A target lattice parameter a for MoS2 (R3m): search over the pressure

The lattice parameter a of MoS2 (R3m) is to be brought to 3.136 Å, within 0.001 Å. The required pressure is found by runs with PET-OMat-S+D3(BJ), done in UPET 0.3.1. Only the settings 0, 0.5, 1, 1.5 and 2 GPa are available for runs.

First, 0.5 GPa is tried. It gives 3.144 Å. 1 GPa is chosen next. The reason is that the current value is too high and pressure usually shortens the lattice parameters. The run at 1 GPa gives 3.140 Å. The last two runs are joined by a straight line. It meets the target at about 1.50 GPa. At 1.5 GPa, the nearest setting, 3.136 Å is found. The tolerance is met, so no further runs are needed.